# Volume per atom of YAl2 (cubic Laves) and the pressure required for a given value

The task is to find the pressure at which YAl2 (cubic Laves) has a volume per atom of 20.15 Å³, to within 0.02 Å³. The answer is sought through r2SCAN calculations in VASP 6.6.1. The settings open to calculation are restricted to 0, 0.5, 1 and 2 GPa.

The search begins at 2 GPa, which gives 19.71 Å³. The value so far is too low. Since pressure lowers the volume per atom, the next setting is 1 GPa, which gives 19.93 Å³. From the last two runs, a linear estimate puts the target at about 0.00 GPa. At 0 GPa, the nearest setting to this, the result is 20.16 Å³. That result lies within the tolerance, and the search is complete.